Which of 11 crystals of space group P4/mmm has a maximum zone-centre phonon frequency without LO shift of 355 cm⁻¹, within 20 cm⁻¹? The maximum zone-centre phonon frequency without LO shift is calculated with SevenNet-l3i5 in SevenNet 0.13.0, one candidate at a time.

For each candidate, the table lists the mean nearest-neighbour distance obtained in earlier calculations.

```
candidate   mean nearest-neighbour distance (Å)
NbSF2                                    2.1507
Ba2TiRuO6                                2.1820
Al4CuPt                                  2.5668
Y2Sc5GaN8                                2.2255
Co2NiRuSi8                               2.3325
Ti4Co5Pt                                 2.5417
ZrVC2                                    2.2294
TaAl5CuW                                 2.6724
ZrAl                                     2.9848
BaSrTi2Se6                               2.7334
HfTi2Pb3O9                               2.1528
```

For crystals of space group P4/mmm, earlier results suggest that a larger mean nearest-neighbour distance usually comes with a lower maximum zone-centre phonon frequency without LO shift, so the choice follows that trend.

For HfTi2Pb3O9, chosen first, the result is 702 cm⁻¹. The last value is too high. Choosing a larger mean nearest-neighbour distance leads to BaSrTi2Se6, with a mean nearest-neighbour distance of 2.7334 Å, which gives 241 cm⁻¹. From a linear estimate, the target corresponds to a mean nearest-neighbour distance of roughly 2.5898 Å. We therefore calculate Al4CuPt, whose mean nearest-neighbour distance of 2.5668 Å is nearest to this, and obtain 343 cm⁻¹. With a result this close to 355 cm⁻¹, this crystal is the one looked for, and the search is complete.